The search covers 10 crystals of space group P1 and seeks an effective electron mass of 0.16 mₑ, within 0.03 mₑ, using PBE in VASP 6.6.1 for one candidate after another. For each candidate, the minimum direct gap is already known from earlier calculations:

```
candidate     minimum direct gap (eV)
Al5GaSb2As4                       0.8
Zn4SiGeSn2N8                      1.1
Sc2AlIn3N6                        1.7
Zr2N2O                            2.0
Ga3In5O12                         1.2
Mg4Hf2SiSnN8                      2.7
CdSiGeSnO7                        2.2
HfZn4Si2GeN8                      2.7
TiSi2GeN4O2                       2.7
CsSrI3                            3.9
```

In earlier results for crystals of space group P1, the effective electron mass is mostly larger when the minimum direct gap is larger. The candidates are chosen with this in mind. Al5GaSb2As4 comes first and gives 0.08 mₑ. Since the value lies below the target, the search picks Zn4SiGeSn2N8, whose minimum direct gap of 1.1 eV is larger. It gives 0.14 mₑ. With this match, the search concludes after two runs.